For Mg2Si (antifluorite), which biaxial strain in the (001) plane gives a mean nearest-neighbour distance of 2.706 Å, within 0.002 Å? We answer this with calculations in VASP, using r2SCAN. Runs are possible at -2.25, -1.5, -0.75 and 0 % and at no other settings.

The search starts at 0 %. The result there is 2.740 Å. The value so far is too high. Since stretching a crystal usually moves its atoms apart, the next setting to try is −1.5 %, which gives 2.718 Å. A linear estimate from the last two runs puts the target at roughly −2.32 %. We therefore run at −2.25 %, the closest available setting, and obtain 2.707 Å. The result falls within the tolerance, so no further runs are needed. In all, three runs were made.